### Finding the pressure at which GaN (wurtzite) reaches a given lattice parameter a

At which pressure does the lattice parameter a of GaN (wurtzite) reach 3.194 Å, within 0.003 Å? Calculations with PBE in Quantum ESPRESSO answer this. The possible settings are 0, 4, 8 and 12 GPa, and no others.

First result: 3.219 Å, at 0 GPa.

4 GPa is run next, because the value is too high and pressure usually shortens the lattice parameters. It gives 3.195 Å.

That is within tolerance, so no further run is needed. The search took two runs.